**Screening crystals of four elements for a wanted value of formation energy**

I want to find, among 11 crystals of four elements, one with a formation energy of -1.4355 eV/atom within 0.0900 eV/atom. Each candidate is calculated separately with PBEsol in the unnamed plane-wave code.

Here is the mean nearest-neighbour distance of each candidate as known from earlier calculations.

| candidate | mean nearest-neighbour distance (Å) |
|---|---|
| KLiMnCl6 (P312) | 2.3803 |
| ZrTi5CrN7 (I4mm) | 2.0541 |
| Mg2SiGeSe6 (R3) | 2.5044 |
| ZnBe2CdSe4 (Cm) | 2.2981 |
| Na8TiSn3O12 (C2) | 2.1371 |
| GeSn2Te3Se (Cm) | 2.8279 |
| Ba2NbAlO6 (P4/mmm) | 2.1252 |
| KAgGeO3 (C2/c) | 1.9786 |
| HfSiSn2O8 (Pm) | 1.9416 |
| TaAlCoRu (P4mm) | 2.5869 |
| Ba2Al3InO8 (P3) | 1.9242 |

I choose using a trend from earlier results for crystals of four elements: where the mean nearest-neighbour distance is larger, the formation energy is mostly higher as well. First I calculate Ba2NbAlO6: -3.0028 eV/atom. Too low. I move to a larger mean nearest-neighbour distance and choose TaAlCoRu (2.5869 Å), which gives -0.4956 eV/atom. A straight line through the last two results puts the target at a mean nearest-neighbour distance of about 2.4138 Å. Of the crystals left, KLiMnCl6 comes nearest (2.3803 Å), and it gives -1.3891 eV/atom. The result is within the tolerance, so this is the crystal I wanted.